Search among point defects in crystals that contain silicon for a given substitution energy

The 12 point defects in crystals that contain silicon considered here are calculated one at a time with HSE06 in VASP, until one gives a substitution energy of 0.97 eV within 0.10 eV. The change in volume per atom of each candidate is known from earlier calculations and is listed below.

```
candidate    crystal structure                      defect  change in volume (%)
Si2SnN4                     Cc   C-doped, cell of 28 atoms                 1.086
SiC                zinc blende   V-doped, cell of 54 atoms                 0.685
SiN2                      Pa-3  Ge-doped, cell of 24 atoms                 1.999
CdCuAgSiTe4                I-4  Au-doped, cell of 40 atoms                -1.497
SiO2                    rutile  Pb-doped, cell of 48 atoms                 4.454
Mg8SiGe3                 Pm-3m  Bi-doped, cell of 24 atoms                 2.852
SrSiO3        cubic perovskite  Ca-doped, cell of 40 atoms                -0.827
Cu2HgSiTe4               I-42m  Ge-doped, cell of 40 atoms                 0.348
Zn2Si2As3P                  C2   S-doped, cell of 32 atoms                 0.463
Mg2Si2AsP3                  C2  Te-doped, cell of 64 atoms                 0.584
SiS2                     I-42d  Sn-doped, cell of 48 atoms                 1.846
BaSi2                   P4_332  Al-doped, cell of 48 atoms                 0.612
```

Earlier results for point defects in crystals that contain silicon show that those with a larger change in volume per atom mostly have a higher substitution energy. This guides the choice of candidate.

1. The first candidate is Te-doped Mg2Si2AsP3, with a substitution energy of 1.25 eV.
2. The value lies above the target, so S-doped Zn2Si2As3P, whose change in volume per atom of 0.463 % is smaller, is calculated next, giving 0.99 eV.

As the value meets the target of 0.97 eV within the tolerance, the search ends with this crystal.